The c-axis product of resistivity and mean free path is to be 10.6 ×10⁻¹⁶ Ω m², within 0.2 ×10⁻¹⁶ Ω m², for one of 8 crystals of space group P6/mmm that contain copper. Candidates are calculated singly with PBEsol, using VASP.

From earlier calculations, the Fermi velocities of the candidates are as follows.

```
candidate  mean Fermi velocity (×10⁵ m/s)
Cu2Mo                                 2.9
LiCu2                                 9.9
TaCu2                                 5.2
TiCu2                                 4.0
NaCu2                                10.1
Cu2W                                  2.7
MgCu2                                10.3
InCu2                                11.1
```

For crystals of space group P6/mmm that contain copper, earlier results show the c-axis product of resistivity and mean free path is mostly larger where the Fermi velocity is higher. That points the way.

We begin with MgCu2, which gives 7.3 ×10⁻¹⁶ Ω m². Too low, so InCu2 is tried next, with its higher Fermi velocity of 11.1 ×10⁵ m/s. Result: 10.7 ×10⁻¹⁶ Ω m². The result agrees with the target of 10.6 ×10⁻¹⁶ Ω m² within the tolerance, so this is the crystal sought.